### The biaxial strain in the (001) plane required for a set mean nearest-neighbour distance in RbAlCuN2 (P-4m2)

Which biaxial strain in the (001) plane gives RbAlCuN2 (P-4m2) a mean nearest-neighbour distance of 2.2082 Å, to within 0.0008 Å? Calculations with PBE in Quantum ESPRESSO are used to find out. Consider only -1, -0.5, 0, +0.5 and +1 %, since runs at any other setting are not possible here.

The first run, at 0 %, gives 2.1988 Å.
The current result is too low. It is known that stretching a crystal usually moves its atoms apart. The search therefore moves to +1 %, which gives 2.2077 Å.
This meets the target of 2.2082 Å within the tolerance. The search ends after two runs.